For TaSi2 (P6_222), I searched for the thickness of a film with (0001) faces that brings the density of states near the Fermi level to 0.642 states/eV per atom ± 0.010 states/eV per atom. All runs used PBEsol in VASP 6.6.1. The available settings are limited to 6.6, 8.7, 10.9 and 13.1 Å, and I have no runs at any other value.

I started at 6.6 Å and obtained 0.846 states/eV per atom. I started at the end of the available range and got a value that was too high. That leaves only the settings on one side, and I continued with 10.9 Å, which gave 0.714 states/eV per atom. The value moved the right way, but not enough. The next run, at 13.1 Å, gave 0.641 states/eV per atom. The result lies within the tolerance of the target, so no further runs are needed.